Below, the strain along [100] under uniaxial stress is varied for Al7Ga2As6P3 (Cm) until its minimum direct gap lies within 0.01 eV of 1.52 eV. The calculations were done in ABINIT 10.8.3 with PBEsol. Calculations are available only at the following settings: -4.5, -3, -1.5 and 0 %.

We start at 0 %, which gives 1.65 eV.

With the first run at the edge of the range and its value too high, there is just one direction left. We continue with -1.5 % and obtain 1.59 eV.

Drawing a straight line through the last two results, we expect the target at about -3.3 %. The run at -3 %, the nearest setting we can use, gives 1.52 eV.

This meets the target within the tolerance. In total the search took three runs.